## Tuning the density of Hf2TiNb2C5 (I4mm) by pressure

To find the pressure at which Hf2TiNb2C5 (I4mm) had a density of 9.62 g/cm³, within 0.01 g/cm³, a series of PBEsol calculations was run in VASP. Runs could be performed only at 0, 2, 4, 6 and 8 GPa.

The first value obtained, at 0 GPa, was 9.58 g/cm³. Because pressure raises the density, and the value obtained so far was too low, the appropriate next setting was 4 GPa. It gave 9.71 g/cm³.

A straight line through the last two runs reached the target at about 1.2 GPa. The nearest available setting was 2 GPa, which gave 9.64 g/cm³. For 0 GPa and 2 GPa, two neighbouring settings, the results enclosed the target of 9.62 g/cm³ without either coming within the tolerance. I therefore recorded 2 GPa as the closest, with 9.64 g/cm³. Along a straight line between the two results, the target was reached at about 1.3 GPa.

The runs were recorded as follows, listed in the order of execution.

| pressure (GPa) | density (g/cm³) |
|---|---|
| 0 | 9.58 |
| 4 | 9.71 |
| 2 | 9.64 |